The question here is which of 11 crystals of space group Pm has a mean nearest-neighbour distance of 1.959 Å, within 0.020 Å. The mean nearest-neighbour distance was calculated with r2SCAN in GPAW, for one candidate at a time. The mean atomic mass of every candidate is known in advance and is listed below.

```
candidate   mean atomic mass (u)
CoPt3Si4                    94.6
Al3GaSbAs3                  62.1
Ti3NiSi4                    39.3
MgZn3O4                     35.6
Mo2SiGe3                    73.0
Si3Ge3SnC                   54.1
CoPt2RuSi4                  82.8
Ni4Si3Ge                    49.0
Zr3WSi2Ge2                  82.4
Zn3MoN4                     43.5
TaNbS5                      62.0
```

Among crystals of space group Pm, a higher mean atomic mass mostly goes with a larger mean nearest-neighbour distance, according to earlier results. This guides which candidate to try next.

The first candidate is Al3GaSbAs3, whose mean nearest-neighbour distance comes out as 2.486 Å. Since the result is too high, we moved to a lower mean atomic mass and calculated MgZn3O4 (35.6 u), obtaining 1.967 Å. The search is complete: this is the crystal being looked for.